At which biaxial strain in the (11-20) plane does the density of WO3 (P6/mmm) come to 6.431 g/cm³, within 0.030 g/cm³? I used MS-B86bl calculations in VASP to find out. Only the settings -2.4, -1.2, 0, +1.2 and +2.4 % are open to calculation here.

A first calculation at 0 % gives 6.300 g/cm³. The current value is too low. From physics, stretching a crystal usually lowers its density. The next setting is therefore -2.4 %, and there the value is 6.559 g/cm³. A straight line through the last two runs reaches the target at about -1.2 %. The nearest setting available is -1.2 %, which gives 6.429 g/cm³. This is within the tolerance, so I ended the search here.

All runs are collected in the following table in the order in which they were carried out.

```
strain (%)  density (g/cm³)
0                     6.300
-2.4                  6.559
-1.2                  6.429
```